Finding the strain along [0001] under uniaxial stress that gives Hf2CoNiSi2 (R3m) a target volume per atom

At what strain along [0001] under uniaxial stress does Hf2CoNiSi2 (R3m) reach a volume per atom of 16.061 Å³, within 0.005 Å³? I worked it out with PET-OMat-S calculations in UPET. Runs are only possible at -0.5, 0, +0.5 and +1 %, so I'll stick to those.

My first run was at -0.5 %, which gives 16.029 Å³.

So far the value is too low. We know that stretching a crystal usually gives it more volume, so the next setting I tried was 0 %. It gave 16.059 Å³.

Since this is within the tolerance, I ended the search here.